Screening crystals of space group Pmn2_1 by minimum optical phonon frequency: a guide for beginners

Our question is which of 11 crystals of space group Pmn2_1 has a minimum optical phonon frequency of 109 cm⁻¹, allowing a tolerance of 3 cm⁻¹. We calculate the minimum optical phonon frequency with PBEsol in VASP, one candidate after another. The bulk modulus of each candidate is already known from earlier calculations, and the table below lists it.

```json
[
  {"candidate": "NiPdSi2", "bulk modulus (GPa)": 176.14},
  {"candidate": "AlTlAsP", "bulk modulus (GPa)": 62.86},
  {"candidate": "AlCuTe2", "bulk modulus (GPa)": 54.69},
  {"candidate": "In2SbAs", "bulk modulus (GPa)": 48.13},
  {"candidate": "HfGeO4", "bulk modulus (GPa)": 228.04},
  {"candidate": "TaSbO4", "bulk modulus (GPa)": 72.35},
  {"candidate": "FeSbI", "bulk modulus (GPa)": 85.55},
  {"candidate": "FeAsI", "bulk modulus (GPa)": 97.31},
  {"candidate": "ScNbSi2", "bulk modulus (GPa)": 147.48},
  {"candidate": "Ti2CoAuGe2", "bulk modulus (GPa)": 168.04},
  {"candidate": "FePI", "bulk modulus (GPa)": 104.55}
]
```

A helpful pattern comes from earlier results for crystals of space group Pmn2_1: when the bulk modulus is higher, the minimum optical phonon frequency is mostly higher too. We use this to decide where to look. A first calculation for AlCuTe2 gives 43 cm⁻¹. Since the result is too low, the next candidate should have a higher bulk modulus. ScNbSi2, at 147.48 GPa, gives 155 cm⁻¹. Estimate by straight line: bulk modulus ≈ 109.37 GPa. Next FePI (104.55 GPa): 117 cm⁻¹. A linear estimate from the last two results gives a bulk modulus of about 95.51 GPa. The closest remaining candidate is FeAsI, at 97.31 GPa. The result is 116 cm⁻¹. This is too high, so we next try a crystal with a lower bulk modulus: FeSbI, whose bulk modulus is 85.55 GPa. It gives 109 cm⁻¹. Since this result falls within the tolerance, we have found the crystal that matches 109 cm⁻¹, after five runs.